### Screening crystals that contain tantalum for a target minimum direct gap

The aim is to find which of 11 crystals that contain tantalum has a minimum direct gap of 6.1 eV, to within 0.1 eV. The minimum direct gap is calculated for one candidate at a time with HSEsol in VASP. These calculations start from structures that had already been relaxed with LDA. Each candidate's mean atomic mass is available beforehand and is given in the table.

\begin{tabular}{lr}
\hline
candidate & mean atomic mass (u) \\
\hline
Ba2TaSbO6 (Fm-3m) & 67.3 \\
Ba2ScTaO6 (P4/mmm) & 59.7 \\
ScTaSi2O8 (I-4m2) & 34.2 \\
YTaSi2O8 (I-4m2) & 37.8 \\
TaNO (P2\_1/c) & 70.3 \\
Ba2TaBiO6 (Fm-3m) & 76.1 \\
Ta3VO10 (Pm) & 53.8 \\
Ba2TaAsO6 (Fm-3m) & 62.7 \\
TaNbO5 (Pm) & 50.6 \\
LuTaSi2O8 (I-4m2) & 45.0 \\
TaAlSi2O8 (I-4m2) & 32.7 \\
\hline
\end{tabular}

Earlier results for crystals that contain tantalum show that those with a higher mean atomic mass mostly have a smaller minimum direct gap, which guides the choice of candidate. Starting with Ba2TaSbO6, the result is 2.6 eV. Too low, so TaAlSi2O8 is chosen next for its lower mean atomic mass of 32.7 u. Its result is 6.1 eV. That matches the target of 6.1 eV, and the search stops after two runs.